## Which of the fluorine interstitials has the wanted defect formation energy

The task: find, among 9 fluorine interstitials, a crystal whose defect formation energy equals -0.799 eV to within 0.080 eV. PET-MAD-S 1.6+D3(BJ) calculations in UPET handle one candidate at a time. Earlier calculations supply the maximum shift of a host atom for all candidates. We list them in the table below.

| candidate | crystal structure | defect | max. shift of a host atom (Å) |
|---|---|---|---|
| WMoSe2S2 | P-6m2 | F interstitial, cell of 25 atoms | 0.169 |
| Mo2TeSe2S | P3m1 | F interstitial, cell of 25 atoms | 0.309 |
| Bi2Se3 | Pnma | F interstitial, cell of 41 atoms | 0.317 |
| WMoS4 | P-6m2 | F interstitial, cell of 25 atoms | 0.140 |
| WSe2 | P6_3/mmc | F interstitial, +2.4% biaxial strain in the (0001) plane, cell of 25 atoms | 0.990 |
| GeSn2Se6 | C2/m | F interstitial, cell of 28 atoms | 1.654 |
| Ga7Sb4As3 | Cm | F interstitial, cell of 29 atoms | 0.289 |
| SiC | Cmmm | F interstitial, cell of 29 atoms | 0.367 |
| GaS | R-3m | F interstitial, +2.4% biaxial strain in the (0001) plane, cell of 65 atoms | 0.696 |

Earlier results for fluorine interstitials show that those with a larger maximum shift of a host atom mostly have a lower defect formation energy. We use this to guide the choice. The F interstitial in GaS comes first. Its defect formation energy is -3.059 eV. That is too low, so we take a crystal with a smaller maximum shift of a host atom: the F interstitial in WMoS4, with 0.140 Å. It gives -0.763 eV. With this the target -0.799 eV is reached, and this crystal is our answer. The search uses two runs.